The question is which share of Ge replaced by Sn brings the band gap of SiGe3O8 (Pmmm) to 1.81 eV, within 0.04 eV. Calculations with r2SCAN in VASP 6.6.1 answer it. Before these calculations, each structure was relaxed with PBE. Runs are possible only at 0, 33.3, 66.7 and 100 %.

At 100 %, the first result is 1.49 eV. The first setting lay at the edge of the range. The resulting value was too low. The search could only continue in one direction. It continued with 66.7 %. The value there is 1.80 eV. This meets the target of 1.81 eV within the tolerance. The search stops after two runs.